We search for the strain along [010] under uniaxial stress that brings the density of ReWMo2S8 (Pmm2) to 6.236 g/cm³, within 0.010 g/cm³, using rev-vdW-DF2 calculations in VASP 6.6.1. The available settings are limited to -2.4, -1.2, 0, +1.2 and +2.4 %.

The run at 0 % comes first and gives 6.362 g/cm³. Because stretching a crystal usually lowers its density, a value that is too high points to the next setting, +1.2 %. It gives 6.296 g/cm³. A linear estimate from the last two runs gives about +2.3 %. The closest setting available is +2.4 %, which yields 6.229 g/cm³. The result is within tolerance, which ends the search after three runs.